Among 15 crystals of four elements, a crystal with a minimum direct gap of 1.50 eV within 0.09 eV is sought. The candidates are calculated one after another with MS2 in VASP 6.6.1. The geometries used here had been obtained beforehand by relaxation with PBE.

Known values of the mean atomic mass for the candidates are collected in the following table.

| candidate | structure | mean atomic mass (u) |
|---|---|---|
| BaTiAl2O6 | R32 | 33.52 |
| ZnPbSeS | Pmm2 | 95.90 |
| La2TiRuO6 | R-3 | 52.28 |
| La2Ti3ZnO10 | I-4m2 | 40.42 |
| CsNaGeAs2 | Ima2 | 75.67 |
| Mg2Pb4SeS5 | P3m1 | 93.06 |
| Lu2ScAlO6 | P4/mmm | 51.79 |
| BaCaTi2O6 | P4mm | 36.91 |
| Ca2ZrTiO6 | P4/mmm | 31.52 |
| MgZnCd2Te4 | Cm | 103.11 |
| YSc2InN4 | Pmm2 | 43.71 |
| AlInCdO4 | Imma | 45.46 |
| Ge2CSO | Cc | 41.07 |
| Cs2Zn3SeN2 | P6/mmm | 71.12 |
| Ba2ScTaO6 | P4/mmm | 59.66 |

Earlier results for crystals of four elements show that those with a higher mean atomic mass mostly have a smaller minimum direct gap. This trend was used to guide the choice of candidates.

The first candidate is MgZnCd2Te4, for which a minimum direct gap of 1.34 eV is obtained. The value is too low, and ZnPbSeS, having a lower mean atomic mass of 95.90 u, is therefore examined. It gives 0.60 eV. The rule of thumb is not borne out by ZnPbSeS, whose result lies further from the target. Factors other than the mean atomic mass are evidently involved, and further candidates are calculated. To raise the result, a crystal with a lower mean atomic mass is selected: Cs2Zn3SeN2 (71.12 u). Its calculation yields 0.45 eV. The result for Cs2Zn3SeN2 moved away from the target, contrary to the rule of thumb, so the mean atomic mass alone does not decide the outcome. The search is nevertheless continued. To raise the result, a crystal with a lower mean atomic mass is selected: La2Ti3ZnO10 (40.42 u). Its calculation yields 2.70 eV. A straight line through the last two results places the target at a mean atomic mass of about 56.79 u. Of the remaining candidates, Ba2ScTaO6 comes nearest (59.66 u) and gives 1.36 eV. A linear estimate from the two most recent results suggests a mean atomic mass of roughly 57.65 u. The closest candidate left is La2TiRuO6, at 52.28 u, which yields 1.41 eV. The target of 1.50 eV is reached within the tolerance, and the search was completed after six runs with this crystal.